# Which of the crystals of space group Pm has the wanted band gap

We are looking for a band gap of 1.115 eV, within 0.040 eV, among 8 crystals of space group Pm. The band gap is calculated for one crystal at a time, with rVV10 in Quantum ESPRESSO 7.5. Before these calculations, the crystal structures had been relaxed with r2SCAN.

For every candidate the mean atomic mass is already known. Here it is:

```
candidate	mean atomic mass (u)
Zn4SeS3	54.6
Mg3Zn2CdO6	34.3
ZrHfSiGe	92.6
Cd4SeS3	78.1
Hg4SeS3	122.2
AlGaIn2N4	47.8
Nb2Mo2Se3S3	71.1
ScGaIn2N4	50.0
```

Among crystals of space group Pm, a higher mean atomic mass has mostly gone with a smaller band gap in earlier results, which tells us where to look.

Starting with Hg4SeS3, we get 0.000 eV.

Since the result is too low, Cd4SeS3 comes next. Its mean atomic mass of 78.1 u is lower. The calculation gives 0.673 eV.

Drawing a straight line through the last two points, we expect the target near a mean atomic mass of 49.1 u. The closest candidate left is ScGaIn2N4, at 50.0 u. Its result is 0.875 eV.

This is too low, so a crystal with a lower mean atomic mass is chosen next: Mg3Zn2CdO6, with a mean atomic mass of 34.3 u. It gives 1.116 eV.

This crystal meets the target, and we have found it after four runs.